This search looks for the biaxial strain in the (001) plane at which Sc2AlInN4 (P2/m) has a minimum direct gap of 1.48 eV, within 0.01 eV. Each run uses revTPSS in VASP. The structures used here come from an earlier relaxation with LDA. Runs are available only at -1.5, -1, -0.5 and 0 %.

The search starts at 0 %. The result is 1.51 eV.
The starting setting was the most extreme one available. Its value exceeded the target. Settings on the far side do not exist, so the search moved the other way. With -0.5 %, the value is 1.48 eV.
This value lies close enough to the target of 1.48 eV. The search is complete.